The task is to find the biaxial strain in the (001) plane that brings the minimum direct gap of Rb2SnBr6 (Fm-3m) to 1.62 eV, within 0.01 eV. Each run is an r2SCAN calculation in VASP 6.6.1. Runs are available only at -2.25, -1.5, -0.75 and 0 %.

We begin at 0 %. The result is 1.68 eV.

The first run used an extreme setting. Its value is too high. Only settings on one side remain. The next run uses −0.75 %. It gives 1.62 eV.

That result is close enough to the target of 1.62 eV. The search stops here.